# Finding a crystal with a chosen elastic constant C12 among crystals with the fcc structure

The task is to find, among 8 crystals with the fcc structure, a crystal with an elastic constant C12 of 31.31 GPa to within 4.00 GPa. Each candidate is calculated in turn with PBE in CP2K 2026.2.

The table below gives the volume per atom of each candidate, taken from earlier calculations.

| candidate | volume per atom (Å³) |
|---|---|
| Zr | 23.2 |
| Tc | 14.7 |
| Hf | 22.6 |
| Sn | 28.9 |
| Au | 17.9 |
| Sc | 24.7 |
| Lu | 29.1 |
| Ge | 20.2 |

The choice of candidates was guided by earlier results for crystals with the fcc structure, in which a larger volume per atom mostly came with a lower elastic constant C12.

1. The first candidate is Zr, whose elastic constant C12 comes out as 77.93 GPa.
2. This is too high, so a crystal with a larger volume per atom comes next: Sc, whose volume per atom is 24.7 Å³. It gives 43.53 GPa.
3. The result is above the target, so Sn, with a larger volume per atom of 28.9 Å³, is calculated next and gives 44.00 GPa.
4. The result for Sn runs against the rule of thumb and away from the target, indicating that the volume per atom does not fully determine it. The search proceeds. With the result too high, the search moves to Lu, whose volume per atom of 29.1 Å³ is larger, and obtains 30.13 GPa.

This crystal therefore meets the target of 31.31 GPa, which completes the search after four runs.